A target maximum zone-centre phonon frequency without LO shift among crystals of space group R3m

Target: a maximum zone-centre phonon frequency without LO shift of 187 cm⁻¹, within 20 cm⁻¹, among 16 crystals of space group R3m. Candidates were calculated one by one with PET-OMat-S in UPET.

The mean atomic mass is already known for each candidate:

```
candidate    mean atomic mass (u)
Al2Ga2SbAs3                 67.49
CaFe4HgO8                   42.29
In4BSb5                    107.89
YSc3AlN5                    32.08
TaNb2VN4                    59.22
Ni3Ag4Mo                    87.94
GaInBiP                    106.12
GaAg3Pd3Sb                 104.29
ZnHg4Te3S2                 131.47
SrTiNi2Bi2                 111.81
Zn7Se3S4                    58.77
TiTa2Nb2N5                  66.56
Al3In4As4P3                 66.63
Ga7Sb3P4                    69.80
HfGe2Sn                    110.61
Zn5Hg2Te6S                 108.98
```

Earlier results for crystals of space group R3m suggest that the maximum zone-centre phonon frequency without LO shift is mostly lower where the mean atomic mass is higher, and the search uses this as a guide.

For Al2Ga2SbAs3, the first candidate, the maximum zone-centre phonon frequency without LO shift is 355 cm⁻¹. Too high. A higher mean atomic mass should help, so GaAg3Pd3Sb (104.29 u) comes next, giving 174 cm⁻¹. So this is the one, and the search is complete after two runs.